The question here is at which pressure the volume per atom of Cu2Ag3AuSn2 (Amm2) reaches 15.8 Å³, within 0.1 Å³, and calculations with PBEsol in VASP are used to answer it. At our disposal are runs at the settings 0, 5, 10, 15 and 20 GPa and at no others, and it is within this set that the answer has to be found.

A first calculation at 5 GPa yields 16.2 Å³.

It is known that pressure lowers the volume per atom. With the current value too high, this fixes the side on which the search must continue, and the run with 15 GPa returned 15.3 Å³.

A straight line through the last two runs reaches the target at about 9.4 GPa. The nearest available setting is 10 GPa, which gives 15.7 Å³.

The value is within the tolerance, so the search stops at this point.